To find which of 14 crystals that contain silicon reaches an electronic permittivity of 4.79 within 0.60, candidates are calculated in turn with PBE in Quantum ESPRESSO.

Previous calculations supply the minimum direct gap of all candidates, as shown in the table below.

```
candidate     structure  minimum direct gap (eV)
ZrPtSi     half-Heusler                      1.9
TiPtSi     half-Heusler                      1.7
HfSi3O8            C2/m                      3.5
Cs2SiF6           Fm-3m                      6.9
SiGeC4N8          P-43m                      4.4
TiSi2O6              C2                      4.2
SiGe3O8              C2                      3.7
SiO2              P2_13                      5.6
SiS2              I-42d                      3.3
SiO2              Fd-3m                      5.4
MgSiN2           Pna2_1                      4.4
ZrHfSi2O8         I-4m2                      5.0
SiO2              I-42d                      5.8
TiSiO4            F-43m                      4.2
```

Earlier results for crystals that contain silicon show that those with a larger minimum direct gap mostly have a lower electronic permittivity. This trend guides the choice of the next candidate.

The search starts with TiSi2O6. Its calculated electronic permittivity is 2.84.

The value is below the target. The next candidate therefore has a smaller minimum direct gap: SiGe3O8, at 3.7 eV, gives 2.72.

Against the rule of thumb, SiGe3O8 gave a value further from the target. The minimum direct gap alone does not decide the outcome, and the search goes on. To raise the value toward the target, we move to a smaller minimum direct gap with SiS2, whose minimum direct gap is 3.3 eV. Its result is 5.10.

Its result matches the target of 4.79 within the tolerance, so the search stops after three runs with this crystal.